**Screening crystals of space group Immm by formation energy**

Our goal is a formation energy of -1.438 eV/atom, within 0.100 eV/atom, among 10 crystals of space group Immm. We compute the formation energy of one candidate after another with PBEsol in the unnamed code. The table lists the mean nearest-neighbour distance of every candidate, taken from earlier calculations.

```
candidate    mean nearest-neighbour distance (Å)
Ba3LaAs2                                  3.2584
Y2TaAs3O                                  2.4508
Au4Pt                                     2.8321
WMo3                                      2.7155
Y2TaP3O                                   2.3858
CoW2B2                                    2.0913
ZrHf2S6                                   2.6643
Li4AgBr2Cl3                               2.5954
SrMg2O3                                   2.1225
NaLiCr2F8                                 1.9291
```

Earlier results on crystals of space group Immm point to a trend: where the mean nearest-neighbour distance is larger, the formation energy is mostly higher. This trend guides the choice.

The first candidate is SrMg2O3. It gives -2.712 eV/atom. Since the value lies below the target, we move to a larger mean nearest-neighbour distance and take ZrHf2S6, at 2.6643 Å. It yields -1.316 eV/atom. Joining the last two results with a straight line, we expect the target near a mean nearest-neighbour distance of 2.6170 Å. The nearest candidate left is Li4AgBr2Cl3, with 2.5954 Å. It yields -1.495 eV/atom. So this is the crystal we want. The search takes three runs in total.